Setting biaxial strain in the (001) plane so that Ba2SnO4 (I4/mmm) has the wanted maximum zone-centre phonon frequency without LO shift

Target: a maximum zone-centre phonon frequency without LO shift of 746.1 cm⁻¹ for Ba2SnO4 (I4/mmm), with a tolerance of 9.0 cm⁻¹. The setting to vary is the biaxial strain in the (001) plane, and the calculations use rigid-ion Morse in LAMMPS 22 Jul 2025. The settings available for the runs are -3.6, -2.4, -1.2 and 0 %, and no others.

We start at 0 % and get 680.9 cm⁻¹. The value from the first run, made at the extreme setting, is too low. With only one direction left, we take −2.4 % next. The result is 770.9 cm⁻¹. A linear estimate based on the last two runs gives −1.7 %. Next is −1.2 %, the closest available setting, with a result of 724.1 cm⁻¹. The search stops here. The results for −2.4 % and −1.2 %, adjacent settings, enclose the target of 746.1 cm⁻¹, but neither is close enough. We record −1.2 %, with 724.1 cm⁻¹, as the closest, and estimate by linear interpolation that the target would be reached at about −1.8 %.

For reference, here are all the runs from this search, in the order they were carried out:

| strain (%) | max. phonon at Γ, no LO shift (cm⁻¹) |
|---|---|
| 0 | 680.9 |
| −2.4 | 770.9 |
| −1.2 | 724.1 |